At which biaxial strain in the (001) plane does the volume per atom of Ga2In2Te3Se (Fmm2) reach 25.96 Å³, within 0.04 Å³? Calculations with LDA in GPAW 26.7.0 answer this. Runs are possible only at -2.25, -1.5, -0.75 and 0 %.

The search begins at 0 %, with a result of 26.46 Å³. The value so far is too high. Since stretching a crystal usually gives it more volume, the next run moves to −0.75 %, which gives 26.21 Å³. From the last two results, a straight line suggests roughly −1.50 %. The nearest choice is −1.5 %, which gives 25.96 Å³. This falls within the tolerance, so the search for 25.96 Å³ ends with three runs.